Screening crystals that contain tantalum for a target maximum zone-centre phonon frequency without LO shift

Which of 14 crystals that contain tantalum reaches a maximum zone-centre phonon frequency without LO shift of 274.62 cm⁻¹, within 20.00 cm⁻¹? To answer this, I computed the maximum zone-centre phonon frequency without LO shift of one candidate at a time with PET-OMat-S in UPET 0.3.1.

The mean nearest-neighbour distance of every candidate is known from earlier calculations and is given in the following table.

| candidate | structure | mean nearest-neighbour distance (Å) |
|---|---|---|
| TiTaVN3 | Imm2 | 2.108 |
| TaNb5As3P3 | Cm | 2.570 |
| Ta3NbP4 | Pmmm | 2.503 |
| TaNbCo12Mo2 | P-6m2 | 2.496 |
| Zr3TaN4 | R-3m | 2.260 |
| TaNb3Bi2As2 | Cm | 2.687 |
| ZrTa2W2C5 | Imm2 | 2.214 |
| TaNbMo2C2 | P3m1 | 2.147 |
| ZrTi2TaSi8 | C222 | 2.577 |
| TaCrAlC | P6_3mc | 2.213 |
| Ta2NbBiO10 | Pm | 1.940 |
| TiTa2Nb2WN6 | P-6 | 2.074 |
| Ta8Cr | I4/mmm | 2.787 |
| ScTaRu2Si2 | Pmn2_1 | 2.532 |

For crystals that contain tantalum, previous results indicate that the maximum zone-centre phonon frequency without LO shift is mostly lower when the mean nearest-neighbour distance is larger. This guided my selection.

My first calculation was for TaNbMo2C2, giving 633.13 cm⁻¹.

That is too high. Moving to a larger mean nearest-neighbour distance, I calculated TaNb3Bi2As2, whose mean nearest-neighbour distance is 2.687 Å, and found 268.40 cm⁻¹.

This agrees with 274.62 cm⁻¹ within the tolerance, so no further candidates needed to be examined.